Calculations with LAK in VASP are carried out at several settings of share of Fe replaced by Co in order to determine where the net spin moment per atom of FeNiB (Fmmm) reaches 0.74 μB, within 0.02 μB. The crystal structures used in these calculations had previously been relaxed with r2SCAN. Runs can be carried out at 0, 25, 50, 75 and 100 % only.

The search begins at 100 %, where the result is 0.54 μB. With the first run placed at the limit of the range and its value below the target, the choice of direction is fixed. The workflow proceeds to 50 %, for which the result is 0.75 μB. This is sufficiently close to 0.74 μB, and the search concludes at this point. From the runs on either side, the setting that gives exactly 0.74 μB is estimated by interpolation to be about 52.4 %.